Goal: find the share of Te replaced by Se at which the mean nearest-neighbour distance of WTe2 (single layer) reaches 2.564 Å, within 0.009 Å. Calculations with PET-OMAD-S+D3(BJ) in UPET are used to answer this. We can run at 0, 16.7, 66.7, 83.3 and 100 %, with nothing in between.

Starting point 16.7 % yields 2.626 Å. That is too high, and one run does not show which way to move, so a second run goes at 0 %. It gives 2.710 Å. That step went the wrong way, so the next run is on the other side, at 66.7 %. It gives 2.559 Å. This meets the tolerance. Search finished. By interpolation, the setting for exactly 2.564 Å is about 63.0 %.